Using LAK in VASP, we calculate the ionisation energy of 11 films with (001) faces one by one until a value of 6.646 eV, within 0.100 eV, is found. All structures used here were relaxed beforehand with PBEsol.

Values of the band gap are already available for all candidates from earlier calculations and are summarized in the following table.

```
candidate       crystal structure                     film  band gap (eV)
AlGaCu2O4(001)               Pnnm                    5.8 Å           1.39
RbHfAgTe3(001)             P2_1/m                   10.0 Å           1.10
Sr3Cd2S5(001)                   –  15 Å, Cd at the surface           1.13
TiGe2O6(001)                   C2                   11.6 Å           4.21
ZrO2(001)                P4_2/mnm                    6.5 Å           4.53
CdS(001)                rock salt                   13.6 Å           0.85
NbSeBr(001)                 F-43m                   10.3 Å           0.56
KSbO2(001)                   C2/c                    6.9 Å           2.34
GeSnO4(001)                     –    8 Å, O at the surface           1.60
MgWO4(001)                   P2/c                    4.9 Å           5.01
LiAlO2(001)              P4_12_12                    7.8 Å           4.34
```

The choice of the next candidate follows a tendency seen in earlier results for films with (001) faces, where a larger band gap mostly goes with a higher ionisation energy.

A first calculation for KSbO2(001) yields 4.641 eV.

With the result below the target, we continue with ZrO2(001), whose band gap is larger at 4.53 eV. It gives 6.830 eV.

The last two results define a straight line that reaches the target at a band gap of about 4.35 eV. The nearest candidate still available is LiAlO2(001), with 4.34 eV, and its result is 6.668 eV.

No further crystals need to be examined, since this one meets the target within the tolerance.